# Finding the biaxial strain in its plane that gives GeSb2S4 (single layer) a chosen mean nearest-neighbour distance

At what biaxial strain in its plane does the mean nearest-neighbour distance of GeSb2S4 (single layer) reach 2.651 Å, to within 0.001 Å? We answer this with calculations using rev-vdW-DF2 in VASP 6.6.1. Only the settings -1, -0.5, 0, +0.5 and +1 % are open to calculation, and no values in between can be tried.

The search opens with a run at 0 %, which gives 2.656 Å. So far the value is too high. Physics gives a clear hint here: stretching a crystal usually moves its atoms apart. Following that hint, we move to −1 % and obtain 2.648 Å. The last two points, joined by a straight line, reach the target at about −0.63 %. At −0.5 %, the nearest setting, the result is 2.652 Å. This is within the tolerance, and the search ends here after three runs.

The following table summarizes each run described so far, keeping the order in which they were made.

| strain (%) | mean nearest-neighbour distance (Å) |
|---|---|
| 0 | 2.656 |
| −1 | 2.648 |
| −0.5 | 2.652 |